Calculations with LDA in GPAW 26.7.0 are used to search 14 crystals that contain nickel for a density of 7.7 g/cm³, within 0.2 g/cm³. One candidate is calculated at a time. The mean atomic masses of the candidates are known beforehand and are tabulated below.

| candidate | mean atomic mass (u) |
|---|---|
| Co3NiSi8 (I4/mmm) | 38.3 |
| MnNi3 (Cu3Au type) | 57.8 |
| HfGaNi2 (Heusler) | 91.4 |
| Al3NiCuRu (P3m1) | 50.7 |
| TiNiGe (half-Heusler) | 59.7 |
| CoNiSiGe (P4mm) | 54.6 |
| Ni3Sn (Cu3Au type) | 73.7 |
| Al3NiIrRu (P4mm) | 72.2 |
| NiO2 (CdI2 type) | 30.2 |
| Al2NiRu (P4/mmm) | 53.4 |
| Y3Al3NiPd2 (P-6) | 68.8 |
| LuYNi2Sb2 (P-4m2) | 104.1 |
| Mn6NiPtN2 (P4/mmm) | 61.1 |
| MgNi3C (Pm-3m) | 42.5 |

Previous results for crystals that contain nickel suggest that a higher mean atomic mass is mostly accompanied by a higher density. The next candidate is chosen on this basis. For Al3NiIrRu, the first candidate, the calculated density is 9.6 g/cm³. With the result too high, a candidate with a lower mean atomic mass is selected, namely CoNiSiGe at 54.6 u. It yields 7.8 g/cm³. This crystal matches the target of 7.7 g/cm³ within the tolerance. The search ends after two runs.